I looked for the strain along [110] under uniaxial stress that brings the uniaxial stress of TaMoC2 (P4/mmm) to -14.454 GPa, within 1.000 GPa, using PBE in VASP. Keep in mind that runs are only possible at -2, -1, +1 and +2 %, so the answer has to be one of those settings.

The first run, at +2 %, gives 11.504 GPa. As the value is too high and more stretching needs more tensile stress, the search shifts to +1 %. That run gave 6.082 GPa. From the last two runs, a linear estimate gives about -2.8 %. The next run is at -2 %, the closest setting available, and it gives -14.231 GPa. Good enough, as it's inside the tolerance, and the search ends there.